**Search over share of Sn replaced by Pb for the density of SnTe (rock salt)**

At which share of Sn replaced by Pb does SnTe (rock salt) have a density of 6.648 g/cm³, within 0.080 g/cm³? To be answered by PBE calculations in VASP 6.6.1. Runs are available only at 0, 25, 50, 75 and 100 %.

Run 1, at 75 %: 7.456 g/cm³.

High by more than the tolerance. Second point at 25 %: 6.643 g/cm³. That meets the tolerance. No further runs needed.